The task is to identify, among 13 crystals of space group R3m, a crystal whose longitudinal speed of sound equals 6.752 km/s within 0.200 km/s. Calculations are performed with PET-OMAD-S in UPET for one candidate at a time.

The table below gives the known mean atomic mass of all candidates.

| candidate | mean atomic mass (u) |
|---|---|
| CdSnTeSe | 109.42 |
| GeSe | 75.80 |
| Ge7Sn3 | 86.45 |
| Al3In2As2P3 | 55.34 |
| CaZrPN | 44.07 |
| Hf2TiNbN4 | 69.22 |
| ZrNbSiC | 56.06 |
| ZnGa4As4S | 67.60 |
| GaIn3As2P2 | 78.25 |
| Sc3GaInN5 | 38.94 |
| ScCdPS | 55.10 |
| YSc2GaN4 | 38.07 |
| AlIn4P5 | 64.11 |

In earlier results for crystals of space group R3m, those with a higher mean atomic mass have mostly shown a lower longitudinal speed of sound, and the selection of candidates relies on this.

For GaIn3As2P2, with which the search opens, the result is 4.405 km/s.

Because the last result is too low, we move to Sc3GaInN5, whose mean atomic mass of 38.94 u is lower. The calculation yields 7.477 km/s.

The straight line through the last two results hits the target near 48.22 u in mean atomic mass. Of the crystals left, CaZrPN is nearest, with 44.07 u. It comes out at 6.799 km/s.

This lies within the tolerance around the target of 6.752 km/s, so this crystal is the one sought, found after three runs.